Picking a crystal from crystals that contain nitrogen by its effective electron mass

Among 15 crystals that contain nitrogen, the search looks for one whose effective electron mass comes to 0.35 mₑ, give or take 0.03 mₑ, calculating candidates one by one with PBE in VASP 6.6.1. Each candidate's band gap has been calculated before, and those values are collected below.

| candidate | structure | band gap (eV) |
|---|---|---|
| HfSi4GeN8 | I-4 | 2.374 |
| Sc5InN6 | R32 | 1.156 |
| Al2GaInN4 | P-4m2 | 1.622 |
| Zr5SiN8 | F-43m | 0.728 |
| YScAl8In2N12 | Cm | 2.460 |
| Ge3Sn3N8 | C2 | 0.373 |
| YAlInN3 | I4mm | 0.857 |
| YScInN3 | Pm | 1.220 |
| Sc5In3N8 | Pmm2 | 0.948 |
| K2Li2HfTiN4 | I-42m | 2.001 |
| YScAl2In4N8 | Fmm2 | 0.453 |
| Sc3AlB2N6 | Cm | 1.631 |
| Al4Ga2As4PN | C222 | 0.309 |
| AlGa2N3 | P-3m1 | 1.442 |
| Zr2As3S12N | Pm | 0.643 |

The choice is guided by a trend seen in earlier results for crystals that contain nitrogen: those with a larger band gap mostly have a larger effective electron mass as well.

1. For K2Li2HfTiN4, the first crystal tried, the result is 0.73 mₑ.
2. That is too high, so the next candidate should have a smaller band gap: YScInN3, with 1.220 eV. It gives 0.47 mₑ.
3. Drawing a straight line through the two latest results suggests a band gap of roughly 0.860 eV. The nearest remaining candidate is YAlInN3, at 0.857 eV, which yields 0.12 mₑ.
4. A straight line through the last two results puts the target at a band gap of about 1.096 eV. Of the crystals left, Sc5InN6 comes closest with 1.156 eV, and it gives 0.56 mₑ.
5. On a linear estimate from the last two results, the target lies at a band gap near 1.013 eV. Sc5In3N8, with 0.948 eV, is the closest of the remaining crystals and gives 0.34 mₑ.

This is within the tolerance of the target value, so this crystal is the answer.